The question is which shear strain between [1-100] and [11-20] gives GeSn2Te3 (P-3m1) a mean nearest-neighbour distance of 3.0813 Å, with a tolerance of 0.0020 Å. Runs with PBE in VASP 6.6.1 settle it. Our calculations admit no settings other than 0, +1.8, +3.6 and +5.4 %.

The first run, at 0 %, gives 3.1148 Å. With the first run at the outermost setting and its value too high, all remaining settings lie on a single side. The calculation therefore continues with +1.8 %, which yields 3.0984 Å. A straight line through the last two runs reaches the target at about +3.7 %. The nearest available setting is +3.6 %, and it gives 3.0822 Å. This lies within the tolerance, and the search ends after three runs.